This entry documents a search among 13 crystals that contain gold for an elastic constant C11 of 134.91 GPa (tolerance 7.00 GPa), evaluating candidates individually with MACE-MPA-0 in MACE.

The table below lists, for each candidate, the volume per atom obtained in earlier calculations.

| candidate | volume per atom (Å³) |
|---|---|
| AgAu2Sn3 (P-6m2) | 23.951 |
| Zr2AuIrSn2 (R3m) | 22.435 |
| MgBe4Au3 (R3) | 13.079 |
| AuPO2 (R-3m) | 13.419 |
| Co3Au (Cu3Au type) | 12.682 |
| ScFeAu2O4 (P-3m1) | 13.621 |
| Mg2CdAu (Heusler) | 19.210 |
| CdAu2Ru2Ge (P-6m2) | 16.401 |
| Ga2AgAu (Heusler) | 18.169 |
| In2AgAuO4 (P-6m2) | 15.569 |
| NaAuBrCl (R3m) | 30.622 |
| AlAu2BiO4 (P-3m1) | 14.628 |
| Rb4CoAuC4 (P-3m1) | 26.110 |

The search draws on a tendency seen in earlier results for crystals that contain gold, where those with a larger volume per atom mostly have a lower elastic constant C11.

For NaAuBrCl, the first crystal calculated, the elastic constant C11 is 48.47 GPa.

Since the result is below target, AgAu2Sn3 is chosen for its smaller volume per atom of 23.951 Å³. It gives 77.08 GPa.

This result is too low. A crystal with a smaller volume per atom is therefore next. This is Mg2CdAu, with a volume per atom of 19.210 Å³. It gives 62.77 GPa.

Contrary to the tendency assumed, Mg2CdAu gives a result further from the target. Other factors besides the volume per atom evidently play a part. Since the result is below target, MgBe4Au3 is chosen for its smaller volume per atom of 13.079 Å³. It gives 172.05 GPa.

On a straight line through the last two points, the target corresponds to a volume per atom of approximately 15.163 Å³. The nearest remaining crystal, In2AgAuO4 (15.569 Å³), gives 138.99 GPa.

This crystal is the one that was sought, and the search ends here.